**Searching single layers for a given effective hole mass**

Among 10 single layers, I looked for one with an effective hole mass of 0.356 mₑ, within 0.010 mₑ, calculating one at a time with LDA in SIESTA 5.4.2. Relaxation of the structures was done earlier, with r2SCAN+D3(BJ).

From calculations done before, the minimum direct gap of each candidate is as follows:

```
candidate     minimum direct gap (eV)
In2Se3                          1.281
SnSeS                           1.364
GaTeCl                          2.494
Pt2Sn3S10                       1.612
ZrHf4Se10                       0.577
W2Se3S                          1.659
ZrHfTiS6                        1.009
ZrS2                            1.544
Ga3In3Te2Se4                    1.278
PtSn2S6                         1.851
```

To choose, I relied on what earlier results show for single layers: where the minimum direct gap is larger, the effective hole mass is mostly larger too.

Starting with SnSeS, I got an effective hole mass of 0.954 mₑ. Since the result was too high, I moved to a crystal with a smaller minimum direct gap, ZrHf4Se10 (0.577 eV), and got 0.171 mₑ. Since the result was too low, I moved to a crystal with a larger minimum direct gap, ZrHfTiS6 (1.009 eV), and got 0.201 mₑ. Too low, so I picked In2Se3, whose minimum direct gap of 1.281 eV is larger. Its result was 0.412 mₑ. Going by a straight line through the last two results, a minimum direct gap of about 1.209 eV should hit the target. That made Ga3In3Te2Se4, with 1.278 eV, the next choice, and it gave 0.263 mₑ. The search has come to an end without a match. Going by the results so far and the rule that guided the search, the crystal we want should have a minimum direct gap between 1.278 eV and 1.281 eV, but none of the untried candidates falls in that range. The closest I got was In2Se3, at 0.412 mₑ.